### Screening crystals that contain cadmium by maximum zone-centre phonon frequency without LO shift

This entry searches 9 crystals that contain cadmium for one with a maximum zone-centre phonon frequency without LO shift of 274.5 cm⁻¹, allowing 6.0 cm⁻¹. I calculate candidates in turn with PET-OMat-S, using UPET 0.3.1.

Earlier calculations already give the bulk modulus for every candidate. These values are collected in the following table.

```
candidate   structure  bulk modulus (GPa)
Cd6Te5S            Cm               36.62
MnCd3O4         Pm-3m              127.85
CsCd4P3        P4/mmm               26.88
Zn3Cd3SeS5       P3m1               56.88
CrCdF4         I4/mcm               84.26
ZnCd4Te4Se        R3m               36.98
GaCd3C          Pm-3m               53.59
Mg2Cd2TeS3       P3m1               46.31
Cd4TeSeS2        P3m1               44.87
```

Earlier results for crystals that contain cadmium show that those with a higher bulk modulus mostly have a higher maximum zone-centre phonon frequency without LO shift. This guides the choice of the next candidate. I start with CsCd4P3, which gives 247.5 cm⁻¹. That is too low, so the next candidate should have a higher bulk modulus: Cd6Te5S, with 36.62 GPa. It gives 236.3 cm⁻¹. The result for Cd6Te5S goes against the guide, so bulk modulus cannot be the only factor. The search continues from here. Since the value is too low, a higher bulk modulus is needed. GaCd3C has 53.59 GPa and gives 383.4 cm⁻¹. The last two results, on a straight line, call for a bulk modulus near 41.03 GPa. Cd4TeSeS2 comes closest with 44.87 GPa and gives 270.3 cm⁻¹. The search is complete after four runs, since this crystal is the one that was looked for.